Adjusting biaxial strain in the (001) plane to reach a target band gap in MgGa2Se2S2 (C2)

To find the biaxial strain in the (001) plane that gives MgGa2Se2S2 (C2) a band gap of 2.22 eV (within 0.01 eV), we ran a series of PBEsol calculations in GPAW 26.7.0. Keep in mind that the calculations are available at 0, +0.75, +1.5 and +2.25 % and at no other settings.

A first calculation at +2.25 % returns 2.12 eV.

Starting from an extreme setting, the first result was too low. Settings on that side are exhausted by definition, so we move inward to +0.75 %. The result there is 2.22 eV.

This falls inside the tolerance, so no further runs are needed. In total the search took two runs.